### Density among crystals of space group Imma

This search looks for a crystal among 12 crystals of space group Imma whose density comes to 6.64 g/cm³, to within 0.20 g/cm³. Each is calculated in turn with MACE-MPA-0 in MACE 0.3.16.

Available beforehand: mean atomic mass for every candidate.

| candidate | mean atomic mass (u) |
|---|---|
| LiVGaS4 | 37 |
| RuPbO3 | 71 |
| TiSnS4 | 49 |
| ScAl2InN4 | 34 |
| LaNdZr2O7 | 53 |
| ZrHfS3O | 64 |
| LiBiTeO6 | 49 |
| HfAl | 103 |
| Mg2ZrO4 | 29 |
| InSn | 117 |
| GaInCuO4 | 45 |
| Cd2SnO4 | 58 |

For crystals of space group Imma, a higher mean atomic mass has mostly gone with a higher density in earlier results. That trend steers the selection.

TiSnS4 is run first and gives 3.68 g/cm³. This lies below the target. A crystal with a higher mean atomic mass is tried next: HfAl, at 103 u. The result is 9.04 g/cm³. Linear estimate: mean atomic mass near 79 u. RuPbO3, at 71 u, is nearest among those left and gives 9.27 g/cm³. RuPbO3 breaks the rule of thumb. Other factors besides mean atomic mass matter here. Result too high. Next candidate LaNdZr2O7, mean atomic mass 53 u, lower than before. Result 6.03 g/cm³. From a linear estimate, the target lies at a mean atomic mass of about 56 u. Cd2SnO4 has 58 u and yields 6.64 g/cm³. Target met. This crystal ends the search after five runs.